Among crystals of space group Pm-3m that contain tellurium: a crystal with a specified Young's modulus

The aim is to find, among 14 crystals of space group Pm-3m that contain tellurium, one with a Young's modulus of 72.18 GPa, to within 2.00 GPa. The Young's modulus is calculated with PET-MAD-S 1.6 in UPET 0.3.1, one candidate at a time. Earlier calculations give the following mean nearest-neighbour distance for each candidate.

| candidate | mean nearest-neighbour distance (Å) |
|---|---|
| ZnSn3Te4 | 3.1165 |
| Ca3SnTe4 | 3.1871 |
| Sn4Te3Se | 3.1532 |
| CaSn3Te4 | 3.1895 |
| Te | 3.1890 |
| Ca4TeSe3 | 3.0310 |
| Ge3SnTe4 | 3.0416 |
| Ge4Te3S | 2.9293 |
| Ca4Te3Se | 3.1424 |
| Ge4TeS3 | 2.7971 |
| Ca3TeC | 2.7035 |
| Li3TlTe3 | 3.0006 |
| Sn4TeSe3 | 3.0648 |
| Y4PTe3 | 3.0229 |

In crystals of space group Pm-3m that contain tellurium, as earlier results show, a lower Young's modulus mostly accompanies a larger mean nearest-neighbour distance. The search uses this as a guide. The first candidate is Sn4Te3Se, with a Young's modulus of 54.18 GPa. That is too low. The next candidate has a smaller mean nearest-neighbour distance: Y4PTe3 (3.0229 Å), which gives 71.85 GPa. The result is close enough to the target, and the search among crystals stops here.